Among 11 gallium-doped crystals that contain nitrogen, we look for one whose maximum gap near the Fermi level comes to 1.50 eV, with a tolerance of 0.09 eV. We compute the maximum gap near the Fermi level candidate by candidate, using PBEsol in VASP 6.6.1.

The following table shows the change in volume per atom of the candidates, which earlier calculations provide.

```
candidate   crystal structure                      defect  change in volume (%)
YSc2InN4                 Pmmm  Ga-doped, cell of 32 atoms                  −1.6
Zr3Ge3N8                   C2  Ga-doped, cell of 28 atoms                   0.8
Si2GeSn3N8                 Pm  Ga-doped, cell of 28 atoms                  −2.6
Si3Ge3N8                 Imm2  Ga-doped, cell of 28 atoms                   2.0
ZnSiN2                    R3m  Ga-doped, cell of 28 atoms                   0.9
Al5InN6                    Cm  Ga-doped, cell of 24 atoms                   0.7
Si2N2O                 Cmc2_1  Ga-doped, cell of 30 atoms                   2.5
Mg2AlIN2                I-4m2  Ga-doped, cell of 30 atoms                   0.0
Mg2SiGeN4                P2_1  Ga-doped, cell of 32 atoms                   1.9
SiGe2Sn3N8               C2/m  Ga-doped, cell of 28 atoms                  −1.9
Hf3Si3N8                   R3  Ga-doped, cell of 28 atoms                  −1.9
```

The choice follows a trend from earlier results. In gallium-doped crystals that contain nitrogen, the maximum gap near the Fermi level is mostly larger when the change in volume per atom is larger. The first candidate is Ga-doped Si2N2O, and its maximum gap near the Fermi level is 4.69 eV. Because the result is too high, we move to a smaller change in volume per atom and choose Ga-doped Si2GeSn3N8 (−2.6 %). Its result is 1.51 eV. That is close enough to 1.50 eV, and the search ends with this crystal.